We seek the pressure at which Sr2HfMnO6 (P4/mmm) attains a change in volume per atom of -10.863 %, within 0.400 %, using SevenNet-l3i5 calculations in SevenNet. Calculations are, however, available only at 5, 10, 15 and 20 GPa, so the answer must be drawn from these settings alone.

A first calculation at 5 GPa produces -3.153 %. 15 GPa is taken next, because the first run, made at the outermost setting, returned a value that was too high and so left only one direction open. The value at 15 GPa is -8.456 %. A linear estimate from the last two points places the target near 19.5 GPa, so the next run is at 20 GPa, the closest setting available. It gives -10.832 %. As this is within the tolerance of the target, the search is complete, having required three runs in all.